Using MACE-MPA-0 in MACE, runs at several settings of biaxial strain in the (0001) plane are made until the volume per atom of LaCuO2 (R-3m) lies within 0.030 Å³ of 18.609 Å³. At settings other than -1.5, -0.75, 0, +0.75 and +1.5 %, no runs are possible.

The first run, at +1.5 %, gives 18.759 Å³. Known from physics: stretching a crystal usually gives it more volume. With the current value too high, the search moves to +0.75 % and obtains 18.589 Å³. The run at +0.75 % gives 18.589 Å³ and so meets the target. The search needed two runs. Between the runs, an interpolation gives about +0.838 % for exactly 18.609 Å³.